Which of 11 crystals that contain phosphorus has a mean nearest-neighbour distance of 2.446 Å, within 0.008 Å? I calculated the mean nearest-neighbour distance for one candidate at a time, using PBEsol in Quantum ESPRESSO.

For every candidate, the mean atomic mass is known in advance:

```
candidate,structure,mean atomic mass (u)
TaNbMoP3,R3,77.1
Hf4Si4P2ICl,I4mm,87.5
Ga3In3As5P,P1,79.9
Mg3GaP,Pm-3m,34.7
YMg2PC,P4mm,36.1
Al2GaSbP2,I-4m2,51.2
Ga2In2AsP3,R3m,67.1
GaIn3P4,Cm,67.3
GaIn3P4,Amm2,67.3
AlGa2As2P,Imm2,57.9
LiYCu2P2,P-3m1,47.5
```

For crystals that contain phosphorus, earlier results show a larger mean nearest-neighbour distance mostly in those with a higher mean atomic mass. The search follows this. The first candidate is Ga3In3As5P, with a mean nearest-neighbour distance of 2.474 Å. The value is too high, so a lower mean atomic mass is needed. TaNbMoP3, at 77.1 u, gives 2.486 Å. Against the rule of thumb, TaNbMoP3 moved the value away from the target. The mean atomic mass evidently does not decide alone. I continued from there. Since the value is too high, the next choice is GaIn3P4 (Cm), whose mean atomic mass is lower at 67.3 u. The result is 2.449 Å. This is the crystal in question. The search is finished after three runs.